In this part we want to find the biaxial strain in the (0001) plane at which the volume per atom of CrFeNi2P2 (P-62m) reaches 11.65 Å³, within 0.04 Å³. To answer this we ran calculations with PBE in VASP. Our choice was restricted to the settings we could actually run, which were -3, -1.5, 0, +1.5 and +3 %.

At +1.5 %, the result is 11.45 Å³.

Since stretching a crystal usually gives it more volume and our value was too low, it made sense to try +3 % next. That run gave 11.64 Å³. We stopped here, since this result is within the tolerance. In total the search took two runs.